The aim was to find the biaxial strain in the (001) plane at which the band gap of AlP (zinc blende) reached 1.57 eV within 0.01 eV. This was determined from RPBE calculations in VASP. The grid of settings comprised 0, +0.75, +1.5 and +2.25 % only.

A first calculation was made at 0 % and gave 1.75 eV. Since the result from the extreme setting used first was too high, all remaining candidates lay on one side of it. The run with +1.5 % followed and yielded 1.60 eV. The target had not yet been reached, although the last step went the right way, so the next run was made at +2.25 %, with the result 1.53 eV. No setting met the tolerance. The target of 1.57 eV lay between the results for +1.5 % and +2.25 %, which are neighbouring settings, but neither result was close enough. The closer one was +1.5 %, with 1.60 eV. Linear interpolation between the two results placed the target at about +1.82 %.